Using UPET with PET-OMat-S, we looked for the pressure at which ZnBeS2 (P-4m2) attains an isotopically pure lattice thermal conductivity at 300 K of 28.88 W/(m K), accepting results within 0.50 W/(m K). Runs are available at 0, 1.5, 3 and 6 GPa and at no other settings.

Beginning at 0 GPa, we find 26.03 W/(m K). Because the first run was already at a limit of the range and came out too low, the remaining choices all fall on one side. 3 GPa was next in line and produced 31.97 W/(m K).

From a straight line through the last pair of results, the target should be reached near 1.4 GPa. The nearest setting available to us is 1.5 GPa, and it yields 29.15 W/(m K). That result lies within the tolerance, and no further runs were needed. The search took three runs in total.